To find the biaxial strain in the (100) plane at which SiO2 (I-42d) attains a band gap of 5.96 eV, within 0.02 eV, we performed a series of PBEsol calculations with GPAW. Since runs are possible only at -2.4, -1.2, 0, +1.2 and +2.4 %, the answer is restricted to these values.

At −1.2 %, the initial run gives 5.88 eV. The value is below the target, but a single point cannot reveal which way to move, so a further calculation at +1.2 % was performed. It gives 5.70 eV. The straight line defined by the last two results crosses the target at approximately −2.3 %, so the next run was made at −2.4 %, the nearest available setting. It yields 5.96 eV. This is close enough to the target of 5.96 eV to fall within the tolerance, which ended the search.

The runs described above are summarized in the following table in the sequence in which they were made.

<table>
<tr><th>strain (%)</th><th>band gap (eV)</th></tr>
<tr><td>−1.2</td><td>5.88</td></tr>
<tr><td>1.2</td><td>5.70</td></tr>
<tr><td>−2.4</td><td>5.96</td></tr>
</table>